**Picking a crystal with a set maximum atomic spin moment from films that contain titanium**

The aim is to find, among 9 films that contain titanium, a crystal with a maximum atomic spin moment of 0.57 μB within 0.05 μB. Candidates are calculated one after another with LDA in SIESTA. All geometries had been relaxed with PBE prior to the calculations reported here. The density of states near the Fermi level of each candidate is known from earlier calculations and is listed below.

| candidate | crystal structure | film | DOS within 0.2 eV of the Fermi level (states/eV per atom) |
|---|---|---|---|
| TiAlFe2(110) | – | 8 Å, Ti at the surface | 1.1 |
| Ti2Nb4C3(10-10) | – | 8 Å, Ti at the surface | 1.0 |
| Ti2CrN3(110) | I4/mmm | 4.2 Å | 0.4 |
| TiVO4(100) | I-4m2 | 3.8 Å | 0.6 |
| TiTaO4(010) | Cmmm | 3.4 Å | 0.4 |
| TiWCN(11-20) | P3m1 | 8.7 Å | 0.7 |
| TiPtSi2(010) | – | 7 Å, Ti at the surface | 0.7 |
| Ti2Ta3W5(010) | – | 12 Å, Ti at the surface | 1.2 |
| TiFe2Mo(110) | P4/mmm | 4.2 Å | 0.9 |

Within films that contain titanium, those with a higher density of states near the Fermi level have mostly shown a smaller maximum atomic spin moment in earlier results, and this guides the search.

First in line is Ti2CrN3(110), with a calculated value of 2.46 μB. The result lies above the target. The next candidate therefore has a higher density of states near the Fermi level: TiAlFe2(110), at 1.1 states/eV per atom, which gives 1.32 μB. This is too high, so a crystal with a higher density of states near the Fermi level is tried next: Ti2Ta3W5(010), whose density of states near the Fermi level is 1.2 states/eV per atom. It gives 0.00 μB. No match was found. The expected density of states near the Fermi level lies between 1.1 states/eV per atom and 1.2 states/eV per atom, based on the results collected and on the rule that steered the search. None of the candidates not yet tried falls inside this interval. The one that came closest was Ti2Ta3W5(010), with 0.00 μB.